At what pressure does GaAlN2 (P-4m2) get a change in volume per atom of -6.190 %, within 0.300 %? Calculations with PBEsol in VASP 6.6.1 answer that. Runs were only possible at 4, 8, 12 and 16 GPa, so the answer is limited to those points.

I began at 4 GPa and got -1.949 %. With the first run at the end of the range already too high, the search could only move one way. Running 12 GPa gave -5.340 %. Continuing in the same direction to 16 GPa gives -6.838 %. Neither 12 GPa nor 16 GPa gets within tolerance, although -6.190 % lies between their results and no setting sits between them. Best of the two is 16 GPa with -6.838 %. Linear interpolation suggests the target corresponds to about 14.3 GPa.